How I picked one of the crystals that contain strontium for its Young's modulus

The question is which of 9 crystals that contain strontium has a Young's modulus of 75.68 GPa, within 7.00 GPa. I calculated the Young's modulus one candidate at a time with PBE in GPAW 26.7.0.

The table below lists the mean nearest-neighbour distance of every candidate, as known from earlier calculations.

```
candidate,structure,mean nearest-neighbour distance (Å)
Sr2SeS,P4/mmm,3.09
SrTiO3,R3m,2.06
BaSrHfTiO6,F-43m,2.18
Sr2ZrTiO6,Fm-3m,2.16
Sr7Ca,Fm-3m,4.22
BaSrCa4F12,C2/m,2.42
SrSn2PbO6,Fm-3m,2.22
BaSrF4,R-3m,2.57
SrZrTiPbO6,Pmm2,2.07
```

Among crystals that contain strontium, a larger mean nearest-neighbour distance has mostly gone with a lower Young's modulus in earlier results. I relied on that when picking candidates.

For SrTiO3, my first candidate, the Young's modulus is 147.27 GPa. Since the value is too high, the next choice is BaSrF4, whose mean nearest-neighbour distance is larger at 2.57 Å. The result is 67.98 GPa. A straight line through the last two results puts the target at a mean nearest-neighbour distance of about 2.52 Å. Of the candidates left, BaSrCa4F12 comes nearest with 2.42 Å, and it gives 78.73 GPa. So this crystal is the answer, after three runs.